# Finding the share of Ga replaced by Al at which Ga2Tl2Se3S (P3m1) reaches a target volume per atom

Task: find the share of Ga replaced by Al that gave Ga2Tl2Se3S (P3m1) a volume per atom of 26.97 Å³, to within 0.02 Å³. The calculations were done with PBE+D3(BJ) in the unnamed code. The available settings were 0, 33.3, 66.7, 83.3 and 100 %, and no calculations were made between or beyond them.

The search started with a run at 100 %, which gave 26.69 Å³. With the first run at the end of the available range and its result too low, every remaining candidate lay on one side. We took 83.3 % next and obtained 26.78 Å³. Drawing a straight line through the last two results, we estimated the target at about 48 %. We ran at 33.3 %, the nearest available setting, and obtained 26.97 Å³. The search was finished after three runs: at 33.3 %, the value came to 26.97 Å³.